Volume per atom across crystals that contain tantalum: search for a target value

Candidates come from a set of 8 crystals that contain tantalum, and PBE calculations in Quantum ESPRESSO 7.5 give the volume per atom of each in turn until one reaches 16.93 Å³, within 0.20 Å³.

The mean atomic mass of each candidate is already known and appears in the table below.

| candidate | structure | mean atomic mass (u) |
|---|---|---|
| ZrTa5C6 | P-3m1 | 89.0 |
| TaNbW2 | Pm | 160.4 |
| TaCo | CsCl type | 119.9 |
| Ta2V3CN4 | P3m1 | 58.3 |
| TiTaAl2 | Pmmm | 70.7 |
| SrLi2TaNbO7 | P4/mmm | 40.6 |
| TaW2CN2 | P-6m2 | 98.1 |
| Li2TaAsO6 | P4/m | 36.6 |

The choice follows a trend in earlier results for crystals that contain tantalum: where the mean atomic mass is higher, the volume per atom is mostly larger as well.

1. For the first candidate, TiTaAl2, the calculation yields a volume per atom of 16.47 Å³.
2. The result lies below the target. We move to a higher mean atomic mass and take ZrTa5C6 (89.0 u), which yields 11.47 Å³.
3. Contrary to the rule of thumb, ZrTa5C6 lands further from the target, which shows that the mean atomic mass is not the only factor. We continue. To bring the result up toward the target, we choose a higher mean atomic mass: TaNbW2 with 160.4 u, giving 16.98 Å³.

That identifies the crystal in question, which ends the search after three runs.